## Searching crystals that contain aluminium for a crystal with the wanted elastic constant C11

Which of 10 crystals that contain aluminium has an elastic constant C11 of 217 GPa, to within 10 GPa? I answer it with SevenNet-0 in SevenNet, one candidate after another.

Here is the formation energy for each candidate, as known from earlier calculations.

| candidate | structure | formation energy (eV/atom) |
|---|---|---|
| AlInBiSb | R3m | −0.0311 |
| TiAlCu | half-Heusler | −0.1927 |
| YZr3HfAlN2 | P3m1 | −1.0304 |
| HfAlC2 | R-3m | −0.2587 |
| AlRu2Mo | P4/mmm | −0.4277 |
| AlGa2Sb2As | I-4m2 | 0.0297 |
| Sc4AlN5 | I4/mmm | −1.7576 |
| AlAg | R-3m | −0.0661 |
| Sc2Al3In2N7 | R3m | −0.9030 |
| Sm2TiAlO6 | R-3 | −3.2232 |

The choice follows a trend from earlier results for crystals that contain aluminium: a higher formation energy mostly comes with a lower elastic constant C11.

For HfAlC2, the first candidate, the elastic constant C11 comes out at 415 GPa. Since the result lies above the target, I pick AlGa2Sb2As, whose formation energy is higher at 0.0297 eV/atom. It gives 47 GPa. From the last two results, a straight line gives about −0.1035 eV/atom for the formation energy. I take AlAg (−0.0661 eV/atom), the nearest candidate left, and get 101 GPa. Too low, so I move to a lower formation energy. TiAlCu has −0.1927 eV/atom and comes out at 155 GPa. The search stops here. Going by the results and the rule that guides the search, the crystal we want has a formation energy from −0.2587 eV/atom to −0.1927 eV/atom. No remaining candidate falls there, and the nearest value I find is 155 GPa, for TiAlCu.